### Screening of single layers by energy above the bulk

Among 8 single layers, the aim is to find one whose energy above the bulk equals 0.32 J/m² to within 0.01 J/m². Candidates are calculated one after another with vdW-DF-cx in VASP 6.6.1.

The table below lists the mean nearest-neighbour distance of every candidate, taken from earlier calculations.

| candidate | mean nearest-neighbour distance (Å) |
|---|---|
| SnSe2 | 2.7204 |
| BN | 1.4504 |
| WS2 | 2.4072 |
| GeSb2Se4 | 2.7730 |
| GeSb2Te4 | 2.9661 |
| GeSb2Te3S | 2.8747 |
| InSbSe3 | 2.7674 |
| ZrNCl | 2.3318 |

For single layers, earlier results indicate that the mean nearest-neighbour distance and the energy above the bulk mostly rise together: a larger mean nearest-neighbour distance tends to accompany a higher energy above the bulk. The choice of candidates follows this.

The first candidate is InSbSe3, with an energy above the bulk of 0.35 J/m². The result lies above the target. The search therefore moves to SnSe2, whose mean nearest-neighbour distance is smaller at 2.7204 Å, and obtains 0.32 J/m². With this result the search for a crystal matching 0.32 J/m² is complete.